**Tuning the density of HfS2 (CdI2 type) through the pressure**

At which pressure does the density of HfS2 (CdI2 type) reach 5.95 g/cm³, within 0.07 g/cm³? We answer this with calculations using PBE+D3(BJ) in the unnamed code. The runs are limited to -1, 0, 0.3, 0.7, 1.5, 3, 5, 7.5 and 10 GPa.

The first setting tried is 0 GPa. It yields 6.20 g/cm³. The last result was too high. The next step follows from the fact that pressure raises the density. We therefore try −1 GPa. The run gives 5.97 g/cm³. This value is close enough to the target. No further runs are needed.